For SrSi2 (P4_132), the share of Sr replaced by Ba is varied until the lattice parameter a is within 0.0020 Å of 6.5089 Å. All runs use PBEsol in VASP. No runs are provided outside the set 0, 6.25, 12.5 and 25 %.

Run 1: 25 %, result 6.5365 Å. After the first run, at a boundary setting, the value exceeded the target. The search continues on the one remaining side with 12.5 %, which yields 6.5189 Å. Fitting a straight line to the last two results puts the target near 5.4 %. The run at 6.25 %, the closest available setting, gives 6.5075 Å. The result matches 6.5089 Å within the tolerance. The search ends after three runs.